The question is at which biaxial strain in the (100) plane the mean nearest-neighbour distance of HfPtSe4 (C2/m) reaches 2.561 Å, within 0.001 Å. I answer it with r2SCAN+D3(BJ) calculations in VASP. I can run the calculations at -2.4, -1.6, -0.8 and 0 % and at no other settings.

My first run is at 0 %. It gives 2.564 Å.

So far the value comes out too high. I choose -1.6 % next because stretching a crystal usually moves its atoms apart, and it gives 2.557 Å.

A straight line through the last two results points to about -0.69 %. I run -0.8 %, the closest setting available, and it gives 2.561 Å.

That is within the tolerance, and the search stops here.